Among 8 crystals that contain hafnium, we want the one whose maximum atomic spin moment lies within 0.040 μB of 1.949 μB. We calculate the maximum atomic spin moment for one candidate at a time with LAK, using VASP 6.6.1. The structures used here were first relaxed with PBEsol. The tabulated values were then calculated on those fixed structures.

The table below lists the density of states near the Fermi level of each candidate, taken from earlier calculations.

```
candidate    structure  DOS within 0.2 eV of the Fermi level (states/eV per atom)
HfVO4             R-3m                                                      0.449
HfVSiC             R3m                                                      0.485
Hf2CoPt3Si4       C222                                                      0.418
ZrHfVSe6          P3m1                                                      0.290
Hf2Ti2VN5         I4mm                                                      0.397
HfMoO4            Cmmm                                                      0.211
Na2HfVO4        P4/mmm                                                      0.223
Li2HfVO4        P4/mmm                                                      0.203
```

Earlier results for crystals that contain hafnium show that those with a higher density of states near the Fermi level mostly have a smaller maximum atomic spin moment. We use this to guide the choice of the next candidate.

The calculation for Na2HfVO4, our first candidate, returns 2.257 μB. Too high. We move to a crystal with a higher density of states near the Fermi level, namely ZrHfVSe6 (0.290 states/eV per atom), which gives 1.970 μB. That result is within the tolerance, so this crystal is the one sought.